Using PBE in GPAW 26.7.0, we calculate the electron affinity of 9 films with (111) faces one by one until one comes within 0.1 eV of 3.8 eV. We relaxed the structures with PBEsol first and then ran the calculations on them. The table below lists the band gap for each candidate, as found in earlier calculations.

```
candidate,crystal structure,film,band gap (eV)
Mg4Be2Ge3(111),–,"11 Å, Be at the surface",0.2
Ge(111),diamond,"13.1 Å, H-capped",0.5
Cs2HfCl6(111),Fm-3m,11.9 Å,4.3
Ge4F(111),–,"13 Å, H-capped, F at the surface",0.2
Mg2OsH6(111),Fm-3m,15.3 Å,3.3
Ge4Cl(111),–,"13 Å, H-capped, Cl at the surface",0.3
Ge4H(111),–,"13 Å, H-capped, H at the surface",0.4
Ge4Br(111),–,"13 Å, H-capped, Br at the surface",0.2
Mg2Ge(111),–,"11 Å, Mg at the surface",0.5
```

In earlier results for films with (111) faces, the crystals with a smaller electron affinity were mostly the ones with a larger band gap, so we use the band gap to guide the search.

The first candidate is Ge4Cl(111), and its electron affinity comes out as 5.6 eV.

That is too high, so we pick a crystal with a larger band gap next: Ge(111), whose band gap is 0.5 eV. It gives 3.8 eV.

So this crystal matches within the tolerance, and the search stops here.